For GaCuO2 (R-3m), where does the Young's modulus hit 142.2 GPa, to within 3.0 GPa, as we vary the share of Ga replaced by In? We find out with PET-OMAD-S in UPET. Keep in mind, though, that runs are possible at 0, 33.3, 66.7 and 100 % and nowhere in between.

First we try 100 %. That gives 89.3 GPa.

An extreme setting was tried first, and its value is too low. The search therefore moves to the remaining side, starting with 33.3 %, which yields 142.6 GPa.

So we have hit the target of 142.2 GPa within the tolerance, and it took two runs in total.